## Finding a crystal with a set minimum direct gap among crystals that contain oxygen

Which of 10 crystals that contain oxygen has a minimum direct gap of 6.589 eV, within 0.200 eV? We calculate the minimum direct gap one candidate at a time with DSH in VASP 6.6.1. All structures used here come from a prior relaxation with r2SCAN.

For each candidate, the mean atomic mass is known in advance:

| candidate | mean atomic mass (u) |
|---|---|
| Zr2SiGeO8 (I-4m2) | 34.3 |
| GeO2 (P1) | 34.9 |
| SrO (rock salt) | 51.8 |
| Ba2ZrTiO6 (Fm-3m) | 51.0 |
| AlAgO2 (P6_3/mmc) | 41.7 |
| SiO2 (P1) | 20.0 |
| SnO2 (P1) | 50.2 |
| Ba2LaSbO6 (Fm-3m) | 63.1 |
| HfSiO4 (I4_1/amd) | 45.1 |
| CdSO4 (Cmcm) | 34.7 |

Among crystals that contain oxygen, a higher mean atomic mass has mostly gone with a smaller minimum direct gap in earlier results, and this guides which candidate we try.

For HfSiO4, the first crystal calculated, the minimum direct gap is 9.115 eV.

The last value is too high. A higher mean atomic mass points to SrO, at 51.8 u, which gives 6.525 eV.

The value is within the tolerance, so the search ends with this crystal after two runs.